## The band gap across crystals that contain antimony and the search for a target value

We have 8 crystals that contain antimony. We want one with a band gap of 1.229 eV, give or take 0.090 eV. Each candidate is calculated in turn with HSE06@PBE in GPAW. The geometries come from an earlier relaxation with PBEsol.

Each candidate's mean atomic mass is known in advance, as follows:

```
candidate	structure	mean atomic mass (u)
Sb4Te3Se3	C2	111
BiSbO4	C2/c	66
Ga2Sb2As3P	Pm	80
CdSb2O6	P-31m	50
AlPb2SbO6	P4/mmm	66
Sr2GaSbO6	P4/mbm	46
AlSbN2	Pmc2_1	44
BaLiSb	P6_3/mmc	89
```

The trend holds within crystals that contain antimony. Earlier results link a higher mean atomic mass to a smaller band gap in most cases. So the mean atomic mass guides the choice.

Starting with BiSbO4, we obtain 4.085 eV.

The last result is too high. So the next candidate has a higher mean atomic mass: Sb4Te3Se3, at 111 u. It gives 0.476 eV.

Below the target, so we move to a lower mean atomic mass. BaLiSb (89 u) yields 1.126 eV.

Drawing a straight line through the last two results gives about 86 u for the mean atomic mass. Of those left, Ga2Sb2As3P (80 u) is nearest: 1.204 eV.

The target was 1.229 eV. This crystal meets it, so the search stops here.